# Fe2Si5 (P4/mmm): the biaxial strain in the (001) plane required for a specified strain normal to the plane

We searched for the biaxial strain in the (001) plane that brought the strain normal to the plane of Fe2Si5 (P4/mmm) to 0.8 %, within 0.1 %, using PET-OMAD-S calculations performed with UPET. The grid of settings comprised -3, -1.5, +1.5 and +3 % only.

A first calculation was made at +1.5 % and gave -0.6 %. The value obtained so far was too low. Since a crystal that is stretched in a plane usually gets thinner across it, the next run used -3 %, which gave 1.2 %. A straight line through the last two runs reached the target at about -2.0 %. The nearest available setting was -1.5 %, which gave 0.6 %. No available setting reproduced the target of 0.8 % within the tolerance. It lay between the results for the neighbouring settings -3 % and -1.5 %. The better of these was -1.5 %, with 0.6 %, and a straight line through both results crossed the target at approximately -2.0 %.